For MgBe2N2 (P-3m1), the goal is a volume per atom of 10.6 Å³, with a tolerance of 0.3 Å³. The setting to vary is the share of N replaced by P, and each run is a PET-OMAD-S calculation in UPET. The available runs cover 0, 25, 50, 75 and 100 % and nothing in between.

The first run, at 100 %, gives 14.1 Å³. An extreme setting was tried first, and the result was too high. The settings on the far side of it do not exist, so the search turns to 75 %. This run gives 12.6 Å³. The last two results, joined by a straight line, suggest about 42 %. At 50 %, the nearest setting on offer, the value is 10.7 Å³. The value meets the target of 10.6 Å³ within the tolerance. The search is complete after three runs.

Listed below, in order of execution, are the runs that the text has just walked through.

| share replaced (%) | volume per atom (Å³) |
|---|---|
| 100 | 14.1 |
| 75 | 12.6 |
| 50 | 10.7 |